Selection of crystals that contain iron by transverse speed of sound

Among 14 crystals that contain iron, one is sought whose transverse speed of sound equals 1.7 km/s to within 0.1 km/s. Candidates are calculated in turn with PET-OMat-S, using UPET. Earlier calculations provide the volume per atom for every candidate. These values are given in the following table.

\begin{tabular}{lrr}
\hline
candidate & structure & volume per atom (Å³) \\
\hline
Mn2FeCuSb2 & R3m & 17.72 \\
MnFe3 & P2/m & 11.19 \\
TmInFe2 & Heusler & 17.21 \\
Fe3Co2Pt & P4/mmm & 12.32 \\
Fe4Co2NiPt & C2/m & 11.99 \\
Lu2FeNi3B4C2 & C222 & 10.56 \\
MnAl4FeMo6 & I4mm & 14.68 \\
FeBC & P6\_3mc & 7.77 \\
Fe5Ni3Pt2 & P2/m & 12.42 \\
FeSi & P2\_13 & 10.99 \\
MnFeCo3Pt3 & P4mm & 13.15 \\
MnFeNi5Ir & Pmm2 & 11.67 \\
FeRu6Sb & P4/mmm & 14.22 \\
FeCo2Pt3 & C2/m & 13.66 \\
\hline
\end{tabular}

The choice follows a trend seen in earlier results for crystals that contain iron, in which a larger volume per atom mostly goes with a lower transverse speed of sound.

For FeBC, the first candidate, the calculation yields 4.5 km/s. Since the value is too high, TmInFe2 is calculated next, its volume per atom (17.21 Å³) being larger. The result is 1.7 km/s. Since this result is within the tolerance, the crystal in question is the one looked for.